### Selecting from crystals that contain selenium a crystal of given formation energy

Calculations with the unnamed plane-wave code, using PBE+D3(BJ), are performed candidate by candidate in order to find which of 13 crystals that contain selenium has a formation energy of −0.99 eV/atom, within 0.05 eV/atom.

From earlier work, the volume per atom is available for each of the candidates, and is collected in the following table.

| candidate | structure | volume per atom (Å³) |
|---|---|---|
| NbSeS | P3m1 | 19.96 |
| Sb4Te2Se3S | Pm | 27.54 |
| TaSn2Se2S4 | P3m1 | 22.10 |
| As2Se2S | C2/m | 22.06 |
| Sc4Te3Se3 | Pm | 23.03 |
| TaNbWSe2S4 | Cm | 19.02 |
| Te7Se5 | P1 | 28.85 |
| CdSe5 | Pmn2_1 | 31.94 |
| ZrPtSe4 | P2/m | 22.22 |
| Sn2SeS3 | Pm | 23.41 |
| In4TeSeS2 | Cm | 29.51 |
| Hf3WSe3S5 | Pm | 21.26 |
| SeS2 | C2 | 23.67 |

The choice is guided by earlier results for crystals that contain selenium, in which the formation energy is mostly higher where the volume per atom is larger.

First in line is TaSn2Se2S4, with a calculated formation energy of −0.62 eV/atom.

As the result exceeds the target, the next candidate should have a smaller volume per atom. TaNbWSe2S4, with 19.02 Å³, yields −0.99 eV/atom.

The result agrees with the target of −0.99 eV/atom to within the tolerance, so this crystal is the one required.